The search covers 9 crystals of two elements, looking for an electronic permittivity of 6.8 within 0.2. I calculated the electronic permittivity for one candidate at a time, with PBE+D3 in Quantum ESPRESSO 7.5. Previous calculations provide the minimum direct gap of all candidates, as follows:

<table>
<tr><th>candidate</th><th>structure</th><th>minimum direct gap (eV)</th></tr>
<tr><td>CaS</td><td>rock salt</td><td>3.148</td></tr>
<tr><td>AlSb</td><td>zinc blende</td><td>1.391</td></tr>
<tr><td>MgBr2</td><td>CdI2 type</td><td>4.307</td></tr>
<tr><td>AlN</td><td>zinc blende</td><td>4.066</td></tr>
<tr><td>CaSe</td><td>rock salt</td><td>2.957</td></tr>
<tr><td>CaTe</td><td>rock salt</td><td>2.545</td></tr>
<tr><td>LiCl</td><td>wurtzite</td><td>6.097</td></tr>
<tr><td>LiCl</td><td>rock salt</td><td>6.486</td></tr>
<tr><td>NaH</td><td>rock salt</td><td>4.737</td></tr>
</table>

For crystals of two elements, earlier results suggest a trend: the minimum direct gap and the electronic permittivity tend to move in opposite directions, so those with a larger minimum direct gap mostly have a lower electronic permittivity. This guides which one to pick.

The search begins with CaS. Its electronic permittivity is 5.0. Too low, so the next choice is a crystal whose minimum direct gap is smaller. That is CaTe, at 2.545 eV, and it comes out at 6.8. This crystal is the answer, since its result is within the tolerance of the target.